Adjusting biaxial strain in the (0001) plane to reach a target minimum direct gap for ScInO3 (R-3)

I want the biaxial strain in the (0001) plane that brings the minimum direct gap of ScInO3 (R-3) to 2.87 eV, within 0.01 eV, and I find it through PBEsol calculations in CP2K. Calculations can be run at -1, -0.5, 0, +0.5 and +1 %, but not at values in between or beyond these.

My first run is at -0.5 % and gives 2.95 eV. Too high so far. I need a second point to see the direction, and the run at -1 % gives 2.98 eV.

Drawing a straight line through the last two points, I expect the target at about +0.83 %. The run at +1 %, the nearest setting, gives 2.82 eV. A linear estimate from the last two runs puts the target near +0.37 %, so I run at +0.5 %, the closest setting available. It gives 2.86 eV. The search is complete after four runs, as the result falls within the tolerance.